The question is which of 9 crystals of space group P-3m1 has a formation energy of -0.436 eV/atom, within 0.070 eV/atom. The formation energy is calculated with LDA in Quantum ESPRESSO 7.5, one candidate at a time. The mean nearest-neighbour distance of each candidate is known from earlier calculations. The values are listed below.

| candidate | mean nearest-neighbour distance (Å) |
|---|---|
| Hf3CN2 | 2.2380 |
| Sc5InN6 | 2.2201 |
| Ti5NbN6 | 2.0934 |
| HfMoN2 | 2.1905 |
| Na3LiS4 | 2.4628 |
| TiMoN2 | 2.1134 |
| ZrMoN2 | 2.1915 |
| CuAu5Sn6 | 2.7203 |
| Ba3ZnCd2 | 3.4726 |

Guide for the search: earlier results for crystals of space group P-3m1. In these, the formation energy is mostly higher where the mean nearest-neighbour distance is larger. First, ZrMoN2 is tried. Its formation energy is -1.265 eV/atom. The result falls short. The search moves to a larger mean nearest-neighbour distance. The candidate is CuAu5Sn6, at 2.7203 Å. The result is -0.199 eV/atom. Linear estimate: mean nearest-neighbour distance of about 2.6027 Å. Nearest remaining candidate: Na3LiS4, at 2.4628 Å. Result: -0.935 eV/atom. Outcome: no crystal found. Range expected for the mean nearest-neighbour distance: 2.4628 Å to 2.7203 Å. This range follows from the results so far and the search rule. No untried candidate lies within it. Closest result: -0.199 eV/atom, obtained for CuAu5Sn6. Runs made in total: three runs.